Among 9 crystals of four elements, which one has a shear modulus of 30.8 GPa to within 3.0 GPa? We calculate the shear modulus with SevenNet-0 in SevenNet, taking one candidate at a time.

Earlier calculations provide the formation energy of every candidate. These values are collected in the following table.

\begin{tabular}{lrr}
\hline
candidate & structure & formation energy (eV/atom) \\
\hline
YZnGaO4 & R3m & -2.37 \\
LuScAl2Se6 & P2\_1/c & -1.17 \\
MgAlGaSe4 & I-4 & -0.90 \\
HfTaNbN3 & Amm2 & -1.17 \\
HfTa2NbO8 & Pmmm & -2.80 \\
Y2TaAs3O & Immm & -1.33 \\
Hf2GeSnO8 & Pmmn & -2.57 \\
Mg2ZnCd3O6 & Cm & -1.63 \\
Al4SbPN2 & P3m1 & -0.57 \\
\hline
\end{tabular}

The search is guided by a trend seen in earlier results for crystals of four elements, namely that those with a higher formation energy mostly have a lower shear modulus. We begin with YZnGaO4, whose shear modulus comes out at 51.3 GPa. The result lies above the target, and we therefore turn to a crystal with a higher formation energy: Mg2ZnCd3O6, whose formation energy is -1.63 eV/atom. It gives 29.1 GPa. This crystal therefore meets the target of 30.8 GPa within the tolerance, and the search ends after two runs.